We look for the biaxial strain in the (0001) plane that gives Zn2TeS (P3m1) a volume per atom of 22.716 Å³, within 0.050 Å³. Each run is a PBEsol calculation in GPAW. Pick the setting from this list: -3, -2, -1 and 0 %. Other values cannot be run.

The search starts at 0 %, with a result of 23.346 Å³. With −1 % we get 23.016 Å³. We chose this setting because the last value was too high and stretching a crystal usually gives it more volume.

A straight line through the last two runs reaches the target at about −1.9 %. The nearest available setting is −2 %. It gives 22.688 Å³. This is close enough to 22.716 Å³. We stop after three runs.